The volume per atom of Al (fcc) is to reach 15.44 Å³, within 0.06 Å³, by choice of the pressure. Runs use EAM in LAMMPS. Runs are possible only at the following settings: 0, 1.5, 3, 4.5 and 6 GPa.

The first run, at 4.5 GPa, gives 15.70 Å³.
The current value is too high. It is known that pressure lowers the volume per atom. The next setting is therefore 6 GPa, giving 15.41 Å³.
That is close enough to the target, so the search stops here.